Calculations with GPAW 26.7.0 at the PBEsol level were used to find the biaxial strain in the (001) plane for which the mean nearest-neighbour distance of HgCdSe2 (P-4m2) lies within 0.0004 Å of 2.6413 Å. Only a fixed set of settings could be run, namely -1, -0.5, 0, +0.5 and +1 %.

The first run, at −1 %, gave 2.6349 Å. The last result was too low, and because stretching a crystal usually moves its atoms apart, the following run used 0 %. It returned 2.6395 Å. A linear estimate from the last two results puts the target near +0.39 %. I used the closest available setting, +0.5 %, which gave 2.6415 Å. The result meets the target of 2.6413 Å within the tolerance, which ended the search after three runs.

The runs described above are listed below in the order in which I carried them out.

| strain (%) | mean nearest-neighbour distance (Å) |
|---|---|
| −1 | 2.6349 |
| 0 | 2.6395 |
| 0.5 | 2.6415 |